This record addresses the following question: which of 12 crystals of space group R-3m has a density of 14.76 g/cm³, within 0.30 g/cm³? The density is calculated for one candidate at a time with r2SCAN in VASP.

For every candidate, the mean atomic mass is available in advance, as shown here.

\begin{tabular}{lr}
\hline
candidate & mean atomic mass (u) \\
\hline
NaSbF4 & 37 \\
Ga6O & 62 \\
NaPF4 & 22 \\
Sn2SO3 & 53 \\
NaAsF4 & 29 \\
NaBiF4 & 51 \\
TaVO4 & 49 \\
NaSbSe2 & 76 \\
Nb3VN4 & 48 \\
ZrHfN2 & 74 \\
TaNbC2 & 74 \\
NbPt & 144 \\
\hline
\end{tabular}

The search draws on a tendency seen in earlier results for crystals of space group R-3m, where those with a higher mean atomic mass mostly also have a higher density.

1. For NaPF4, the first crystal calculated, the density is 3.04 g/cm³.
2. This result is too low. A crystal with a higher mean atomic mass is therefore next. This is NbPt, with a mean atomic mass of 144 u. It gives 14.60 g/cm³.

The search therefore ends with this crystal, having required two runs in total.